## On the strain along [1-100] under uniaxial stress required for a chosen volume per atom in Ga2AsN (R3m)

At which strain along [1-100] under uniaxial stress does the volume per atom of Ga2AsN (R3m) come to 17.393 Å³, within 0.008 Å³? This question is addressed by MACE-MPA-0 calculations performed with MACE. Runs are available exclusively at -0.75, 0, +0.75 and +1.5 %, and no intermediate settings were examined.

Starting at 0 %, we obtain 17.340 Å³.

The result to date is too low. It is established that stretching a crystal usually gives it more volume, so the search continues with +0.75 %, for which a value of 17.390 Å³ is obtained. This value meets the target within the tolerance, and no further calculations are required.